Among 11 crystals of space group P-3m1, the goal is a mean nearest-neighbour distance of 2.236 Å, within 0.030 Å. Candidates are calculated individually with PBEsol using VASP.

As a guide, the mean atomic mass of all candidates is listed here.

```
candidate   mean atomic mass (u)
CsRbBr2                     94.5
CsMo2BO8                    38.6
ZrTaN2                      75.0
LuGa2InO6                   52.5
CuAu2Cl3                    94.0
Sc3C2Br                     39.8
Si5C                        25.4
Co2Ir                      103.4
NiGeS2                      48.9
MgCd2O3                     49.5
Ba2HfSnSe6                 104.6
```

To choose the next candidate, it helps that for crystals of space group P-3m1 a higher mean atomic mass has mostly gone with a larger mean nearest-neighbour distance in earlier results.

The first candidate, Co2Ir, gives 2.465 Å. Since the result is too high, I moved to a crystal with a lower mean atomic mass, namely CuAu2Cl3 (94.0 u), which gives 2.583 Å. The rule of thumb fails for CuAu2Cl3, whose result is further off. The mean atomic mass is only part of the picture, so the search continues. Since the result is too high, I moved to a crystal with a lower mean atomic mass, namely ZrTaN2 (75.0 u), which gives 2.235 Å. With this result the crystal counts as a match for 2.236 Å, and no further candidates need to be checked.